Calculations with r2SCAN+rVV10, performed in the unnamed plane-wave code, are used to find the share of Se replaced by Te that brings the band gap of GeSnSe2 (single layer) to 1.27 eV within 0.03 eV. Only the settings 0, 25, 50, 75 and 100 % could be sampled in the runs.

At 50 %, a value of 1.11 eV is obtained. As the value is too low and one run gives no indication of the direction to take, the calculation is repeated at 75 %, yielding 1.02 eV. The straight line through the two latest values crosses the target at roughly 6 %. Accordingly, 0 % is chosen as the nearest available setting, and 1.36 eV is obtained. Assuming a linear dependence between the last two points, the target would be reached at about 20 %. At 25 %, the nearest setting available, 1.19 eV is obtained. The target of 1.27 eV lies between the results for 0 % and 25 %, which are neighbouring settings, but neither result is within the tolerance. The closest is 25 %, with 1.19 eV. Linear interpolation between the two results reaches the target at about 13 %.